At which biaxial strain in the (100) plane does the density of TiNb4N5 (I4/mmm) reach 7.45 g/cm³, within 0.01 g/cm³? I answer this with SevenNet-l3i5 calculations in SevenNet 0.13.0. Available settings: -0.5, 0, +0.5 and +1 %. Calculations at other settings are not possible.

My first run is at 0 %. It gives 7.48 g/cm³.

Result so far: too high. It is known that stretching a crystal usually lowers its density, which points to +0.5 %. That run gives 7.45 g/cm³. This meets the target within the tolerance, which ends the search after two runs.